The question is which of 10 crystals of space group P4/mmm that contain platinum has a Debye temperature of 189.18 K, within 7.00 K. I calculated the Debye temperature one candidate at a time with SevenNet-l3i5 in SevenNet.

For each candidate, the volume per atom is known from earlier calculations and is shown below.

| candidate | volume per atom (Å³) |
|---|---|
| Mn2Ni5Pt | 12.032 |
| Fe3Pt2 | 13.509 |
| Fe2Ni5Pt | 11.760 |
| NiPtRu2 | 13.702 |
| Pt2SeS | 17.610 |
| MnPt | 15.214 |
| Y2ZnPt | 22.395 |
| CoNi6Pt | 11.497 |
| Mn2CoPt | 13.655 |
| Hf2CuPt | 17.773 |

For crystals of space group P4/mmm that contain platinum, earlier results show that those with a larger volume per atom mostly have a lower Debye temperature, so I used that to guide the choice.

The first candidate is Fe3Pt2, and its Debye temperature comes out as 231.51 K. Since the value is too high, the next choice is MnPt, whose volume per atom is larger at 15.214 Å³. The result is 259.75 K. That result for MnPt goes against the trend, so the volume per atom alone doesn't decide it. I continued from this point. With the value too high, the next candidate is Hf2CuPt, with a larger volume per atom (17.773 Å³). It yields 190.56 K. This crystal is the one I was searching for.